Finding the share of Se replaced by Bi that gives HgCdSe2 (Pmn2_1) a target lattice parameter c

We run CP2K with PBE at several values of the share of Se replaced by Bi until the lattice parameter c of HgCdSe2 (Pmn2_1) lies within 0.0400 Å of 6.4619 Å. Runs are possible only at 0, 6.25, 12.5 and 25 %, and the search therefore stays within this set.

The first run, at 12.5 %, gives 6.5397 Å. Too high. A single run gives no direction, so we add a run at 25 %, which yields 6.5685 Å.

Wrong direction. The next run goes to 0 %, on the opposite side, and returns 6.2492 Å. Since the results at 0 % and 12.5 % bracket the target, we choose 6.25 %, which lies in between, and obtain 6.3283 Å. The search ends without a match. Settings 6.25 % and 12.5 % sit next to each other and their results enclose 6.4619 Å, yet both miss the tolerance. The nearer one is 12.5 % at 6.5397 Å. Interpolating linearly between them gives roughly 10.2 %.